Finding a crystal with a chosen mean nearest-neighbour distance among crystals of four elements

The task is to find, among 15 crystals of four elements, a crystal with a mean nearest-neighbour distance of 2.0936 Å, to within 0.0300 Å. Each candidate is calculated separately with MACE-MPA-0 in MACE.

The mean atomic mass of every candidate is known beforehand and is shown below.

\begin{tabular}{lrr}
\hline
candidate & structure & mean atomic mass (u) \\
\hline
ScAlBi2O6 & P4/mmm & 59 \\
SrMgTi2O6 & I4mm & 30 \\
Ta2CuAgS4 & P3m1 & 83 \\
BaSi3GeO9 & P-6c2 & 31 \\
Al3Ga2InSb6 & Pm & 89 \\
Ga3InCd2O8 & R-3m & 48 \\
La2YAl3O9 & P-3m1 & 39 \\
AlAgSnTe4 & I-4 & 109 \\
ZrHfTi2S8 & Pmm2 & 52 \\
Zr2TiSiO8 & Cmm2 & 32 \\
HfSnPbC & P3m1 & 129 \\
PdPt3SiGe & Pmma & 132 \\
MgZnHg2S4 & Pmm2 & 77 \\
HfCd4SiO8 & P2/m & 56 \\
Ti2PtIrSi4 & Pm & 74 \\
\hline
\end{tabular}

A trend from earlier results guides the choice. Among crystals of four elements, those whose mean atomic mass is higher mostly have a mean nearest-neighbour distance that is larger.

The first candidate is Ta2CuAgS4, which gives 2.3977 Å. We are above the target, so the next crystal should have a lower mean atomic mass. Ga3InCd2O8 fits, with 48 u, and gives 2.0690 Å. That is close enough to 2.0936 Å, and the search ends with this crystal.